### Search over strain along [001] under uniaxial stress for a chosen density of Re2Mo2Se7S (Cm)

I search for the strain along [001] under uniaxial stress that gives Re2Mo2Se7S (Cm) a density of 7.955 g/cm³ (tolerance 0.006 g/cm³), calculating with r2SCAN+D3(BJ) in VASP. I can only run the calculations at -1.6, -0.8, 0, +0.8 and +1.6 %.

I start at 0 %, which gives 7.921 g/cm³.

Stretching a crystal usually lowers its density. With the current value too low, that points me to -0.8 %, and the run there gives 7.951 g/cm³. This is close enough to 7.955 g/cm³, and the search ends.